Calculations with PBEsol in VASP 6.6.1 serve to establish the pressure at which Na3SbAs2Cl2 (Fmm2) attains a change in volume per atom of -13.4 %, within 0.5 %. The available runs are restricted to the settings 1.5, 3, 4.5 and 6 GPa.

The initial run is made at 3 GPa and gives -9.0 %. The result lies above the target. To establish the direction, a second calculation is carried out at 6 GPa, which yields -14.5 %. Since the results at 3 GPa and 6 GPa bracket the target, 4.5 GPa, which lies between them, is chosen next. It yields -12.1 %. No available setting reproduces the target of -13.4 % within the tolerance. It lies between the results for the neighbouring settings 4.5 GPa and 6 GPa, of which 6 GPa is closer, with -14.5 %. Linear interpolation between the two gives about 5.3 GPa.